For AlIn4Sb3P2 (Imm2), we look for the biaxial strain in the (001) plane that gives a mean nearest-neighbour distance of 2.6280 Å, to within 0.0008 Å. Each run is an LDA calculation in SIESTA 5.4.2. The choice is restricted to -1, -0.5, 0, +0.5 and +1 %, since these are the only settings at which a run can be made.

Our first calculation is made at 0 %. It gives 2.6367 Å.

So far the value is too high. Physics gives a clear hint here: stretching a crystal usually moves its atoms apart. Following that hint, we move to -1 % and obtain 2.6284 Å. That is close enough to the target of 2.6280 Å, so we stop.